## Matching a required estimated Vickers hardness within a set of crystals that contain arsenic

Among 17 crystals that contain arsenic, a crystal with an estimated Vickers hardness of 7.72 GPa, within 0.10 GPa, was sought. Candidates were calculated one after another using r2SCAN+D3(BJ) in VASP 6.6.1. For each candidate, bulk modulus was available from earlier calculations and is shown here.

| candidate | structure | bulk modulus (GPa) |
|---|---|---|
| BAs | zinc blende | 144 |
| AlAs | Pa-3 | 77 |
| Ga3As2P | Imm2 | 81 |
| AlGaInAs3 | P3m1 | 70 |
| In2AsP | P-4m2 | 66 |
| Al4As3P | P-43m | 83 |
| Ga3SbAsP | Imm2 | 71 |
| GaInAs2 | P3m1 | 64 |
| Al2SbAs | P-4m2 | 67 |
| In2SbAs | P-4m2 | 52 |
| Ga2SbAs | P-4m2 | 64 |
| GaAs | zinc blende | 76 |
| AlGaIn2As4 | Pmm2 | 68 |
| Al3BSb2As2 | Amm2 | 73 |
| Al4SbAs3 | P-43m | 72 |
| In3SbAsP | Imm2 | 58 |
| Al4Ga2Sb3As3 | Pm | 66 |

Candidates were picked using a trend seen in earlier results for crystals that contain arsenic, where those with a higher bulk modulus mostly showed a higher estimated Vickers hardness.

GaAs was calculated first and gave 7.16 GPa. To bring the value up toward the target, AlAs was taken next for its higher bulk modulus of 77 GPa. The result was 7.73 GPa. With a result within the tolerance around the target of 7.72 GPa, this crystal was taken as the match after two runs.